This search determines the biaxial strain in the (0001) plane that gives Cr4AlGaC2 (P-6m2) a density of 6.338 g/cm³ within 0.009 g/cm³. Each run is a PET-MAD-S 1.6 calculation in UPET. No runs can be made at settings other than -1, -0.5, 0, +0.5 and +1 %.

The initial run is at +0.5 %. It gives 6.229 g/cm³. The next run uses -0.5 % and gives 6.317 g/cm³. It was chosen because the value so far is too low and stretching a crystal usually lowers its density.

Continuing in the same direction, the next run is at -1 % and yields 6.363 g/cm³. No setting meets the target. -1 % and -0.5 % are neighbouring settings whose results bracket 6.338 g/cm³, but neither lies within the tolerance. The closer one is -0.5 %, with 6.317 g/cm³. A straight line between the two results reaches 6.338 g/cm³ at about -0.73 %.